Here we search for the biaxial strain in the (001) plane that gives TiBrN (Pmmn) a volume per atom of 18.253 Å³, with a tolerance of 0.030 Å³, by running PBE+D3(BJ) calculations in VASP. Runs are available at -1.5, -0.75, 0, +0.75 and +1.5 % and at no other settings.

A first calculation at 0 % yields 18.098 Å³. The value so far is too low. We know that stretching a crystal usually gives it more volume, so the next setting to try is +1.5 %. It gives 18.425 Å³.

From a linear estimate through the last two runs we get about +0.71 %, so we run at the nearest available setting, +0.75 %. It gives 18.263 Å³. We are now close enough to the target of 18.253 Å³, and the search is complete after three runs.